Which of the films that contain mercury has the wanted band gap

One at a time, 13 films that contain mercury are calculated with PBEsol in the unnamed code until one has a band gap of 1.456 eV, within 0.070 eV.

The table lists the mean nearest-neighbour distance for each candidate, taken from earlier calculations.

```
candidate           crystal structure                     film  mean nearest-neighbour distance (Å)
HgZnTe2(11-20)                    R3m                    4.4 Å                               2.6115
ZnCd3HgTe5(010)                    Cm                    6.8 Å                               2.7034
Hg2SeS(11-20)                    P3m1                    6.4 Å                               2.5243
CdHgTeS(11-20)                    R3m                    4.4 Å                               2.5321
KHg2(100)                        Imma                    5.1 Å                               3.1454
HgTe(110)                 zinc blende                    9.3 Å                               2.7589
Zn3Ga3Au2Hg(10-10)                  –  12 Å, Hg at the surface                               2.6597
HgSO4(100)                     Pmn2_1                    6.6 Å                               1.6050
MgHg2(001)                          –  14 Å, Hg at the surface                               2.9138
Zn2Hg3Te4Se(11-20)                R3m                    4.4 Å                               2.5890
HgSnPb2(010)                       Cm                    3.4 Å                               2.9966
Th3Cd4Hg2(11-20)                    –   7 Å, Cd at the surface                               3.0074
ZnHgSe2(100)                   Pna2_1                    3.6 Å                               2.4283
```

In earlier results for films that contain mercury, the band gap was mostly smaller where the mean nearest-neighbour distance was larger. This rule, limited to films that contain mercury, informs the selection. The first candidate is ZnCd3HgTe5(010), with a band gap of 1.369 eV. That is too low, so next comes a crystal with a smaller mean nearest-neighbour distance: Zn3Ga3Au2Hg(10-10), at 2.6597 Å. It gives 0.000 eV. The result for Zn3Ga3Au2Hg(10-10) moved away from the target, against the rule of thumb. So mean nearest-neighbour distance is not all that counts. The search continues. Since the value is too low, HgSO4(100) is chosen for its smaller mean nearest-neighbour distance of 1.6050 Å. Its result is 1.823 eV. That is too high, so next comes a crystal with a larger mean nearest-neighbour distance: ZnHgSe2(100), at 2.4283 Å. It gives 1.435 eV. The crystal matches the target of 1.456 eV, so no further crystals need checking.